# Adjustment of biaxial strain in the (001) plane toward a set in-plane stress for NiPd2PtSi4 (Pm)

This search sought the biaxial strain in the (001) plane giving NiPd2PtSi4 (Pm) an in-plane stress of 5.016 GPa, within 0.500 GPa. All runs used LDA with Quantum ESPRESSO. Runs were possible only at -2, -1, +1 and +2 %.

The search started at +1 %, which gave 2.567 GPa. It is known that more stretching needs more tensile stress. Because the current value was too low, +2 % was chosen next. It gave 5.031 GPa.

This was within the tolerance, and the search for 5.016 GPa ended after two runs. The runs, interpolated, gave about +1.99 % as the setting for exactly 5.016 GPa.